To find the share of Cu replaced by Ni that brings the density of Cu3Sn (Pmmn) to 9.75 g/cm³ (within 0.03 g/cm³), I ran a series of r2SCAN calculations in VASP 6.6.1. Runs are only possible at 0, 16.7, 50 and 100 %, so I'll stick to those.

First I tried 0 %. That gives 9.13 g/cm³. A run at one limit of the range gave a value that is too low. The search can only move inward from there. Next comes 50 %, with a result of 9.50 g/cm³.

Linearly, the last two runs point to about 84 %. I used 100 %, the nearest available setting, which comes out at 9.73 g/cm³. That is within the tolerance, so I stopped there.